The task is to find the share of Zn replaced by Cd at which BaZnSeO (Pm) has a volume per atom of 23.61 Å³, within 0.07 Å³. The runs use r2SCAN in the unnamed code. The set of possible settings is fixed. It consists of 0, 50, 75 and 100 %.

At 0 %, the first run gives 22.61 Å³.

The first run used a setting at one end of the range. Its result was too low. Only settings on one side remain. The next run uses 75 % and gives 24.05 Å³.

From the last two runs, a straight line puts the target at about 52 %. At 50 % the value is 23.58 Å³.

The tolerance is met. The search stops here.